**Finding the pressure that gives MgSiO3 (R-3) a chosen change in volume per atom**

Problem: find the pressure for which the calculated change in volume per atom of MgSiO3 (R-3) lies within 0.2 % of −4.3 %. Method: PBE, in Quantum ESPRESSO. Only the following settings are available for runs: 3, 6, 9 and 12 GPa.

The first run, at 6 GPa, gives −3.0 %.

This is too high, and one run cannot tell us which way to go. A second run at 3 GPa gives −1.5 %.

Drawing a straight line through the last two results, we expect the target near 8.6 GPa. We run at 9 GPa, the closest setting available, and obtain −4.3 %.

This result is close enough to the target of −4.3 %, and we stop here after three runs.